Which of 11 crystals of three elements has a minimum direct gap of 0.92 eV, within 0.20 eV? Calculations with HSEsol in VASP, one candidate at a time, can find out. These values rest on structures that had already been relaxed with a different method, r2SCAN+D3(BJ). Known values of mean atomic mass for all candidates are collected below.

<table>
<tr><th>candidate</th><th>structure</th><th>mean atomic mass (u)</th></tr>
<tr><td>ScHO2</td><td>Cmc2_1</td><td>19.5</td></tr>
<tr><td>InSbSe3</td><td>R3m</td><td>94.7</td></tr>
<tr><td>Cu2SO4</td><td>P2/c</td><td>31.9</td></tr>
<tr><td>WMoS4</td><td>Cm</td><td>68.0</td></tr>
<tr><td>Al2TeSe</td><td>P-6m2</td><td>65.1</td></tr>
<tr><td>Zn2SO4</td><td>P2/c</td><td>32.4</td></tr>
<tr><td>In2TeSe</td><td>Pmn2_1</td><td>109.1</td></tr>
<tr><td>Al2TeSe</td><td>R3m</td><td>65.1</td></tr>
<tr><td>Hg2SO4</td><td>P2/c</td><td>71.0</td></tr>
<tr><td>Sb4Te5Se</td><td>P2/m</td><td>120.4</td></tr>
<tr><td>BiSb5Te9</td><td>Cm</td><td>131.1</td></tr>
</table>

A useful pattern holds for crystals of three elements in earlier results: a higher mean atomic mass mostly comes with a smaller minimum direct gap. To begin, Cu2SO4 is calculated. Its minimum direct gap is 2.61 eV. Since the value is above the target, Al2TeSe (P-6m2) follows, its mean atomic mass of 65.1 u being higher. It returns 1.89 eV. By a linear estimate from the last two results, the target lies near a mean atomic mass of 109.8 u. The closest remaining candidate is In2TeSe, at 109.1 u, which yields 0.91 eV. This crystal fits, and the search ends here.